# LiIO3 (P6_3): adjusting biaxial strain in the (0001) plane to reach a required minimum direct gap

In this example, runs with HSE06@PBE in GPAW are made at different settings of biaxial strain in the (0001) plane until the minimum direct gap of LiIO3 (P6_3) lies within 0.010 eV of 5.052 eV. The structures were not relaxed with the method used here but were obtained earlier with PBE. For this question, the available settings are -2, -1, 0, +1 and +2 % only.

We begin at 0 %, which yields 5.115 eV. The target is lower than this. A second run, at -2 %, is needed to see in which direction to proceed, and it gives 5.002 eV. From a linear estimate based on the last two runs, the target should be reached at roughly -1.1 %. The nearest available setting is -1 %, so the next run is made there. It gives 5.058 eV. This meets the target of 5.052 eV within the tolerance. The search is complete.